Out of 10 crystals that contain caesium, we want the one with a longitudinal speed of sound of 3.82 km/s, within 0.07 km/s. Candidates are calculated in turn with PET-OMat-S, using UPET.

We already have the mean atomic mass of each candidate, shown below.

| candidate | structure | mean atomic mass (u) |
|---|---|---|
| CsSnBr3 | cubic perovskite | 98.3 |
| Cs2Pb2BrCl5 | Cmmm | 93.7 |
| CsCuCl3 | cubic perovskite | 60.6 |
| Cs2SnPbI6 | Pmn2_1 | 135.3 |
| Cs2Rb2Au7Sn2 | R3m | 157.9 |
| Cs2HgPbBr6 | P4/mmm | 115.3 |
| Cs4Sb3As3 | Cm | 112.2 |
| CsSnF3 | cubic perovskite | 61.7 |
| CsSnCl3 | cubic perovskite | 71.6 |
| Cs4Sb3P3 | Cm | 99.0 |

For crystals that contain caesium, earlier results point to a pattern: when the mean atomic mass is higher, the longitudinal speed of sound is mostly lower. We choose candidates with that in mind.

For CsSnBr3, the first candidate, the longitudinal speed of sound is 2.77 km/s. Too low, which points to a lower mean atomic mass. CsCuCl3, at 60.6 u, gives 3.86 km/s. So this crystal is the one we were looking for.